Matching a wanted density within crystals of space group P6_3/mmc that contain oxygen

This section looks for a density of 4.7 g/cm³, within 0.2 g/cm³, among 13 crystals of space group P6_3/mmc that contain oxygen. We compute the density of each candidate separately, with MACE-MPA-0+D3(BJ) in MACE 0.3.16. The table below gives the known mean atomic mass of each candidate.

```
candidate  mean atomic mass (u)
AlCuO2                       31
BaMnO3                       48
SnO2                         50
ScInO3                       42
CsInO2                       70
Na2CO3                       18
LaAgO2                       70
RhAgO2                       61
AlInO3                       38
TiO2                         27
Ag2CO3                       46
ScAlO3                       24
ScGaO3                       33
```

Earlier results for crystals of space group P6_3/mmc that contain oxygen show that those with a higher mean atomic mass mostly have a higher density. This guides the choice of candidate.

The search begins with RhAgO2, which gives a density of 7.8 g/cm³. The result is too high. We turn to a lower mean atomic mass and choose ScGaO3 (33 u). It yields 4.8 g/cm³. With 4.8 g/cm³, ScGaO3 meets the target. The search ends after two runs.